### Locating the shear strain ε_xy at which Nb (bcc) reaches the wanted shortest interatomic distance

Task for Nb (bcc): tune the shear strain ε_xy until the shortest interatomic distance hits 2.803 Å, within 0.002 Å. All runs use PBEsol in the unnamed code. We can run the calculations only at 0, +0.29, +0.57, +0.86, +1.14, +1.43, +1.71 and +2 %.

Starting point 0 %. Result: 2.834 Å. Since the first run already uses an extreme setting and its value is too high, the search can only move one way. +0.86 % is next and gives 2.818 Å.

Drawing a straight line through the last two points puts the target near +1.67 %. At +1.71 %, the nearest option, we obtain 2.802 Å. That lies close enough to 2.803 Å, and the search ends after three runs.